For SrTiO3 (I4/mcm), the shear strain between [110] and [001] is to be found at which the band gap equals 1.92 eV within 0.01 eV. Runs are made with PBEsol in GPAW. Only the settings 0, +1.5, +3 and +4.5 % can be used for runs.

Starting at 0 %, the calculation yields 1.96 eV. At the outermost setting used in the first run, the value came out too high, which leaves only the settings on one side. Of these, +1.5 % is taken next and gives 1.95 eV. Since the target was approached but not reached, the search is continued to +3 %, where 1.92 eV is obtained. With this result inside the tolerance, the search is complete after three runs.